We want the mean nearest-neighbour distance of Zn5Se2S3 (R3m) to be 2.290 Å, within 0.001 Å. The question is which pressure gives this. Calculations with PBEsol+D3(BJ) in SIESTA answer it. The allowed settings are 0, 1, 2 and 3 GPa. We cannot run a calculation at any other setting.

First, a run at 1 GPa. This gives 2.307 Å. The value so far is too high. We know that pressure usually brings the atoms closer together. So the next setting is 2 GPa, on the side this points to. It gives 2.298 Å. By a linear estimate, the target is reached at about 2.9 GPa. We take 3 GPa, the nearest setting. The run gives 2.290 Å. That is within the tolerance, and no further run is needed.